### Formation energy of crystals of space group Pbam and selection of a candidate

The aim is to identify which of 12 crystals of space group Pbam has a formation energy of −1.5198 eV/atom, within 0.0900 eV/atom. The formation energy is calculated for one candidate at a time with PBE in GPAW.

Known values of the mean atomic mass for all candidates are given in the following table.

```
candidate  mean atomic mass (u)
Ga3Pd5                     92.7
Ta2S5                      74.6
In3Pd5                    109.6
Ta2O5                      63.1
V2O5                       26.0
Na2NiCl4                   35.2
Cd2SnO4                    58.2
Sc2Pt3Si2                 104.5
Nb2S5                      49.4
Nb2O5                      38.0
Mg3Pd5                     75.6
Pd5Pb3                    144.2
```

The choice of candidates is guided by earlier results for crystals of space group Pbam, in which a higher mean atomic mass mostly goes with a higher formation energy.

Pd5Pb3 was calculated first and yielded −0.2026 eV/atom. To bring the value down, the search moved to a lower mean atomic mass: Ga3Pd5, with 92.7 u, gave −0.6386 eV/atom. As the last result is too high, Nb2S5, with a lower mean atomic mass (49.4 u), was calculated next and gave −0.6637 eV/atom. Since the value was above the target, V2O5 was tried next, with a lower mean atomic mass of 26.0 u. The result was −2.1886 eV/atom. A straight line through the last two results put the target at a mean atomic mass of about 36.3 u. Of the remaining candidates, Na2NiCl4 came nearest (35.2 u) and gave −1.3095 eV/atom. The range from 26.0 u to 35.2 u is indicated for the mean atomic mass of the wanted crystal by the results so far and by the rule used to guide the search. No untried candidate is found in that range, so the search is closed without a result. The closest value obtained was that of Na2NiCl4, −1.3095 eV/atom.